### Selection from films with (010) faces that contain antimony by electron affinity

The search covers 8 films with (010) faces that contain antimony, with a target electron affinity of 4.145 eV and a tolerance of 0.030 eV. The electron affinity of one candidate at a time is calculated with PBEsol in Quantum ESPRESSO 7.5. For each candidate, the band gap from previous calculations is given in the table below.

```
candidate         crystal structure    film  band gap (eV)
Ga2In2SbAs3(010)                 Cm   6.3 Å           0.18
Al3GaSb3P(010)                   Cm   4.2 Å           1.45
AlGa2Sb3(010)                  Imm2  19.5 Å           0.47
Sb2TeSeS(010)                P2_1/m   8.1 Å           1.13
Ga3InSbAs3(010)                  Cm  10.4 Å           0.62
BiSbTe2S(010)                    Pm  10.5 Å           0.53
GaIn2SbAs2(010)                Imm2  12.9 Å           0.52
TlSn2SbO6(010)                 Amm2   5.8 Å           2.65
```

As a guide, earlier data on films with (010) faces that contain antimony show that the electron affinity is mostly smaller for those whose band gap is larger.

For GaIn2SbAs2(010), the first candidate, the electron affinity comes out as 4.046 eV.

The value lies below the target, so AlGa2Sb3(010), whose band gap is smaller at 0.47 eV, is calculated next. It gives 4.139 eV.

The result agrees with the target of 4.145 eV within the tolerance. The search ends with this crystal.